**Finding the biaxial strain in the (001) plane that gives Ge3N4 (Fd-3m) a chosen volume per atom**

The volume per atom of Ge3N4 (Fd-3m) is to be brought to 10.045 Å³, within 0.020 Å³, by choosing the biaxial strain in the (001) plane. PET-MAD-S 1.6 calculations in UPET 0.3.1 are used. Calculations are available only at -1.5, -0.75, 0, +0.75 and +1.5 %.

A first calculation at 0 % yields 9.869 Å³. The result so far was too low. Since stretching a crystal usually gives it more volume, the next run used +0.75 %. It gave 9.953 Å³. A straight line through the last two runs reaches the target at about +1.57 %. The nearest available setting is +1.5 %. It gives 10.039 Å³. This is within the tolerance, and the search ended.